The question: at which biaxial strain in the (001) plane does the mean nearest-neighbour distance of Si13Ge3 (Cm) reach 2.364 Å, within 0.002 Å? Calculations with PET-OMAD-S in UPET 0.3.1 answer it. Runs are available only at -1.6, -0.8, 0, +0.8 and +1.6 %.

The search starts at 0 %, which gives 2.357 Å. So far the value is too low. We know that stretching a crystal usually moves its atoms apart. The search therefore moves to +1.6 %. The result is 2.370 Å.

A linear estimate from the last two runs points to about +0.86 %. The closest setting we can use is +0.8 %. The result there is 2.364 Å. The target was 2.364 Å. This result lies within the tolerance, so we stop after three runs.

All runs so far are collected below in the order in which they were carried out.

| strain (%) | mean nearest-neighbour distance (Å) |
|---|---|
| 0 | 2.357 |
| 1.6 | 2.370 |
| 0.8 | 2.364 |